## Finding a crystal with the wanted formation energy among crystals that contain aluminium

The question was which of 10 crystals that contain aluminium had a formation energy of -2.8464 eV/atom, within 0.1000 eV/atom. I calculated the formation energy for one candidate at a time with PBEsol in the unnamed code.

Values of mean nearest-neighbour distance for all candidates were available from earlier calculations, as follows:

```json
[
  {"candidate": "Cr2Al (I4/mmm)", "mean nearest-neighbour distance (Å)": 2.434},
  {"candidate": "TiAlO3 (R3c)", "mean nearest-neighbour distance (Å)": 1.898},
  {"candidate": "TiAl2Ru3 (P-3m1)", "mean nearest-neighbour distance (Å)": 2.576},
  {"candidate": "TaAlO4 (P2/c)", "mean nearest-neighbour distance (Å)": 1.901},
  {"candidate": "Sc4Al2GaInN8 (P2/m)", "mean nearest-neighbour distance (Å)": 2.144},
  {"candidate": "Al3NiCu2 (P-3m1)", "mean nearest-neighbour distance (Å)": 2.501},
  {"candidate": "Ti2Al (P6_3/mmc)", "mean nearest-neighbour distance (Å)": 2.649},
  {"candidate": "NbAl2 (P6_222)", "mean nearest-neighbour distance (Å)": 2.715},
  {"candidate": "TiNbAl6 (Cmmm)", "mean nearest-neighbour distance (Å)": 2.691},
  {"candidate": "AlGaCdSe4 (I-4)", "mean nearest-neighbour distance (Å)": 2.443}
]
```

Among crystals that contain aluminium, earlier results showed mean nearest-neighbour distance and formation energy mostly rising together: a larger mean nearest-neighbour distance usually meant a higher formation energy. This guided the choice. My first pick was Al3NiCu2, with a result of -0.3700 eV/atom. Too high, so I moved to a smaller mean nearest-neighbour distance and tried TiAlO3, whose mean nearest-neighbour distance is 1.898 Å. The result was -2.9118 eV/atom. The result was within the tolerance, so the search among the crystals ended here after two runs.